### Finding the strain along [001] under uniaxial stress that gives MnFeNi (I4mm) a target volume per atom

For MnFeNi (I4mm), the strain along [001] under uniaxial stress is varied until the volume per atom reaches 11.421 Å³ within 0.006 Å³. Each run is a PET-OMat-S calculation in UPET 0.3.1. The data set covers 0, +0.75, +1.5 and +2.25 % and no intermediate settings.

Starting at +0.75 % gives a value of 11.338 Å³. The value so far is too low. Since stretching a crystal usually gives it more volume, the next run uses +1.5 %, which gives 11.379 Å³.

Following a straight line through the last two points, the target should be reached near +2.27 %. At +2.25 %, the closest available setting, the result is 11.418 Å³. That result is close enough to 11.421 Å³, and the search stops after three runs.